The aim is to find the pressure that brings the minimum direct gap of ZrSnSe2S2 (P-4) to 1.237 eV within 0.020 eV. We calculate this with rSCAN in VASP 6.6.1. We compute this quantity only at 0, 1.5, 3, 4.5 and 6 GPa.

A first calculation at 0 GPa gives 1.448 eV.

Because the first run sits at an extreme setting and its value exceeds the target, every remaining candidate lies on one side. The next run uses 1.5 GPa and yields 1.330 eV.

The straight line through the two most recent points crosses the target at roughly 2.7 GPa. Running at 3 GPa, as close as the settings allow, gives 1.235 eV.

This run satisfies the tolerance and completes the search.